Finding the biaxial strain in the (001) plane that gives SiS2 (I-42d) a chosen band gap

For SiS2 (I-42d), we look for the biaxial strain in the (001) plane that gives a band gap of 3.448 eV, to within 0.010 eV. Each run is an r2SCAN calculation in VASP. The choice is restricted to -4.5, -3, -1.5 and 0 %, since these are the only settings at which a run can be made.

We begin at 0 % and obtain 3.547 eV.

An extreme setting was used first, and it produced a value above what we want. The search can only go one way from there. The next run, with -3 %, gives 3.364 eV.

Drawing a straight line through the last two results, we expect the target at roughly -1.6 %. We run at -1.5 %, the closest available setting, and obtain 3.451 eV.

This is within the tolerance, and the search ends here after three runs.